This study seeks the biaxial strain in the (001) plane that brings the minimum direct gap of Si5GeC4 (I-4) to 1.224 eV, within 0.010 eV, by means of rSCAN calculations with GPAW. The crystal structures entering these calculations had been optimized with PBE. The available runs are restricted to settings of -1, -0.5, 0, +0.5 and +1 %.

An initial calculation at 0 % yields 1.351 eV.
Because the value is too high and one run alone does not reveal which way to proceed, a second calculation at +0.5 % is carried out. It returns 1.416 eV.
From a linear estimate through the last two points, the target is expected near -0.98 %. We therefore run at -1 %, the closest available setting, and obtain 1.220 eV.
This value lies within the tolerance, and the search therefore ends after three runs.